# Selecting a crystal with a target formation energy from crystals of space group I-4m2 that contain nitrogen

Among 11 crystals of space group I-4m2 that contain nitrogen, the aim was to find one with a formation energy of −1.074 eV/atom within 0.070 eV/atom. The formation energy was calculated for one candidate at a time with PBE in CP2K 2026.2. The table below gives the volume per atom for each candidate, as obtained in previous calculations.

| candidate | volume per atom (Å³) |
|---|---|
| ZrHfTi2N4 | 10.8 |
| Al2GaN3 | 11.0 |
| HfTi2TaN4 | 10.4 |
| ZrSeSN2 | 16.4 |
| TiSeSN2 | 14.8 |
| In3AsN2 | 20.2 |
| Al2InAs2N | 19.7 |
| Hf2TiNbN4 | 11.0 |
| AlGa4N5 | 11.6 |
| HfSeSN2 | 16.0 |
| AlGa2In2N5 | 13.2 |

The choice was guided by earlier results for crystals of space group I-4m2 that contain nitrogen, in which a larger volume per atom mostly went with a higher formation energy.

The search began with ZrHfTi2N4, which gave −1.807 eV/atom. The next candidate, TiSeSN2, was chosen for its larger volume per atom of 14.8 Å³, because the previous value was too low. It gave 0.037 eV/atom. Fitting a straight line to the last two points gave a volume per atom of roughly 12.4 Å³ for the target. The candidate nearest to this, AlGa2In2N5 (13.2 Å³), gave −0.394 eV/atom. The next candidate, Al2GaN3, was chosen for its smaller volume per atom of 11.0 Å³, because the previous value was too high. It gave −1.119 eV/atom. This matched the target of −1.074 eV/atom within the tolerance, so this crystal was the one being looked for.